This page records a search among 9 crystals of space group P6_3/mmc for a maximum zone-centre phonon frequency without LO shift of 555.5 cm⁻¹, with a tolerance of 20.0 cm⁻¹. Each candidate is calculated in turn with PBEsol in SIESTA. For every candidate, the mean atomic mass is known in advance and is listed below.

| candidate | mean atomic mass (u) |
|---|---|
| LaZnSi | 77.5 |
| Sn2SN2 | 59.5 |
| Re | 186.2 |
| Nb2SnC | 79.1 |
| Al | 27.0 |
| NaAuSe | 99.6 |
| GaAuO2 | 74.7 |
| GaCuO2 | 41.3 |
| GaAgO2 | 52.4 |

Among crystals of space group P6_3/mmc, a higher mean atomic mass has mostly gone with a lower maximum zone-centre phonon frequency without LO shift in earlier results. We use this to choose the next candidate.

We start with LaZnSi, which gives 340.4 cm⁻¹. Since the value is too low, a crystal with a lower mean atomic mass comes next. That is GaCuO2, at 41.3 u, and it yields 754.5 cm⁻¹. The linear estimate from the last two results is a mean atomic mass of about 58.7 u. The closest remaining candidate is Sn2SN2, at 59.5 u, which gives 559.7 cm⁻¹. The result meets the target of 555.5 cm⁻¹, so this is the crystal we wanted.